Our aim is to tune the pressure until the mean nearest-neighbour distance of Li4BrCl3 (R-3m) equals 2.6170 Å within 0.0080 Å, with every step computed using PBE in ABINIT. Runs can be made at 0, 2, 4 and 8 GPa, but not at values in between or beyond these.

Starting at 2 GPa, we obtain 2.5623 Å.

The result up to this point is too low. It is known that pressure usually brings the atoms closer together, so the setting has to be shifted accordingly, and with 0 GPa the calculation gives 2.6115 Å.

This lies within the tolerance of the target, so the search ends here.